The target was a mean nearest-neighbour distance of 2.630 Å, within 0.040 Å, and the candidates were 11 crystals of 5 elements. I calculated them one at a time with PBE in VASP.

The mean atomic mass of each candidate was already known and is listed below.

```
candidate       structure  mean atomic mass (u)
Al3GaIn4As2P6          Pm                    59
K4Na4Si3GeAs8          C2                    50
NaLiMgC2O6             R3                    16
CsAgH4SO5              Cm                    30
Ga3In3Sb4AsP           Cm                    96
Zr4Hf4SiCN6          P2/m                    75
BaSrHfTiO6           Amm2                    55
SrCaNbFeO6          F-43m                    37
Ba3SrCa2Mo2O12      P-4m2                    48
MgZn2CdSe2S2        P-42m                    61
Na4Zn2GeSnO8          P-1                    34
```

In earlier results for crystals of 5 elements, the mean nearest-neighbour distance was mostly larger when the mean atomic mass was higher, which I used to pick the next candidate.

First I calculated SrCaNbFeO6. Its mean nearest-neighbour distance was 2.117 Å. That was too low, so I took a crystal with a higher mean atomic mass next: MgZn2CdSe2S2, with a mean atomic mass of 61 u. It gave 2.459 Å. A straight line through the last two results put the target at a mean atomic mass of about 73 u. Of the crystals left, Zr4Hf4SiCN6 came nearest (75 u), and it gave 2.293 Å. The step to Zr4Hf4SiCN6 led away from the target, against expectation, so the mean atomic mass did not tell the whole story. The search continued. Since the value was too low, I went for Ga3In3Sb4AsP, with a higher mean atomic mass of 96 u. It came out at 2.612 Å. That was within the tolerance of the target, so this crystal was the one I was looking for.